Out of 15 crystals that contain copper, one is sought whose mean nearest-neighbour distance equals 2.07 Å within 0.04 Å. The mean nearest-neighbour distance is computed candidate by candidate with SevenNet-l3i5 in SevenNet. The mean atomic mass is already known for every candidate. The table below lists it.

```
candidate             mean atomic mass (u)
Cu3SeC (Pmmm)                        56.32
CdCuW2O8 (P2)                        55.97
CuBr (wurtzite)                      71.72
K5CuSe3 (P-62m)                      55.11
Mn2AlInCd2Cu2 (P4mm)                 75.45
VCu3SeS3 (R3m)                       52.09
Ta2CuO6 (P4_2/mnm)                   57.94
LaCuO3 (R-3c)                        50.09
MnCuAs (Pmm2)                        64.47
LaCdCuAu (F-43m)                    127.96
AlCuSe2 (R-3m)                       62.12
GaCuO2 (P6_3/mmc)                    41.32
MnZn2Cu (P4/mmm)                     62.31
Cu2SnS3 (Imm2)                       57.00
Cu3Rh3Sn2 (R-3m)                     92.10
```

Earlier work on crystals that contain copper links the mean atomic mass to the mean nearest-neighbour distance. Where the mean atomic mass is higher, the mean nearest-neighbour distance is mostly larger as well. This guides the selection.

The calculation begins with Cu3Rh3Sn2 and yields 2.67 Å. Since the result is too high, a candidate with a lower mean atomic mass is chosen. Cu2SnS3 has a mean atomic mass of 57.00 u and gives 2.33 Å. The result is above the target. Moving to a lower mean atomic mass leads to LaCuO3, whose mean atomic mass is 50.09 u. The calculation gives 2.07 Å. LaCuO3 meets the target with 2.07 Å. The search needed three runs.